Hunting through crystals that contain zinc for a target width of the top valence band

The task: find among 10 crystals that contain zinc one whose width of the top valence band is 1.16 eV, within 0.07 eV. I worked through the candidates one at a time with PBE in the unnamed plane-wave code. Before choosing, it helps to look at the volume per atom of the candidates, which earlier calculations have already supplied. The table below gathers them.

```
candidate         structure  volume per atom (Å³)
KZnF3      cubic perovskite                  14.1
ZnSiP2         chalcopyrite                  19.3
ZnSnP2         chalcopyrite                  23.2
InGaZnO4                R3m                  12.1
ZnTe            zinc blende                  29.5
ZnF2                 rutile                  12.2
ZnCu2GeS4               I-4                  19.1
ZnS                P4_2/mnm                  21.2
ZnSe            zinc blende                  23.6
ZnS             zinc blende                  20.2
```

Earlier results for crystals that contain zinc show that those with a larger volume per atom mostly have a larger width of the top valence band, and I used this to guide my choice.

1. The first candidate is ZnCu2GeS4, and its width of the top valence band comes out as 0.86 eV.
2. Falling short of the target, I turned to a crystal with a larger volume per atom, ZnS (P4_2/mnm) at 21.2 Å³. It gives 1.41 eV.
3. Drawing a straight line through the last two results, I expect the target near a volume per atom of 20.2 Å³. The closest candidate left is ZnS (zinc blende), at 20.2 Å³, which gives 2.63 eV.
4. With ZnS (zinc blende), the value went the wrong way despite the rule of thumb. Clearly the volume per atom is not the whole story, and the search continues. Since the value is too high, I chose ZnSiP2, with a volume per atom of 19.3 Å³, which is smaller. The result is 1.19 eV.

That meets the target of 1.16 eV, so this crystal is the one.